**Pressure as a handle on the minimum direct gap of CuBiAsCl (R3m)**

Here's the question: at which pressure does the minimum direct gap of CuBiAsCl (R3m) reach 0.680 eV, to within 0.010 eV? We answer it with PBE+D3(BJ) calculations in GPAW 26.7.0 with local orbitals. Before guessing, remember that the setting can only be 0, 1, 2 and 3 GPa, because those are the runs we are able to do.

The first run, at 0 GPa, gives 0.601 eV.

Look at where we started: an end of the range, and the value was already too low. Only one direction is left, so we go to 1 GPa, which gives 0.682 eV.

This one meets the target, since 1 GPa gives 0.682 eV, and we needed two runs to get there.